The question taken up next concerns Al2O3 (C2/m): which thickness of a film with (100) faces gives it an ionisation energy of 6.81 eV, to within 0.01 eV? It is settled by calculations with PBEsol in Quantum ESPRESSO. Calculations are available at 5.7, 11.5, 17.2 and 22.9 Å and at no other settings.

A first calculation is made at 17.2 Å and returns 6.86 eV.
With only one value, and that one above the target, the direction of the next step is not yet known. A run at 5.7 Å is therefore added, giving 7.03 eV.
The last step went the wrong way, so the next run is placed on the other side, at 22.9 Å. It gives 6.81 eV.
This lies within the tolerance of the target, and the search ends after three runs.